Which of 14 crystals of two elements has a density of 4.925 g/cm³, to within 0.300 g/cm³? The density is obtained candidate by candidate from PBEsol calculations in VASP. The table below lists the candidates together with their known mean atomic mass.

\begin{tabular}{lrr}
\hline
candidate & structure & mean atomic mass (u) \\
\hline
Ca3Hg & Cu3Au type & 80 \\
TaTe4 & P4/mcc & 138 \\
Mn3Sn & P6\_3/mmc & 71 \\
FeSi2 & P4/mmm & 37 \\
HfO2 & R3 & 70 \\
Pt3Mo & Cu3Au type & 170 \\
Al3Ag & Cu3Au type & 47 \\
PtSe2 & R3m & 118 \\
BBi & P6\_3mc & 110 \\
Al2Cu & I4/mmm & 39 \\
Sn3Se & I4mm & 109 \\
MgF2 & Pa-3 & 21 \\
SrCd & CsCl type & 100 \\
InSe & R3m & 97 \\
\hline
\end{tabular}

In earlier work on crystals of two elements, crystals with a higher mean atomic mass were mostly found to have a higher density. The search uses this tendency to select candidates.

1. Mn3Sn is taken first and gives 8.893 g/cm³.
2. Since the result is too high, FeSi2 is chosen next for its lower mean atomic mass (37 u). Its calculation yields 5.078 g/cm³.

The result matches the target of 4.925 g/cm³ within the tolerance, so this is the crystal that was looked for.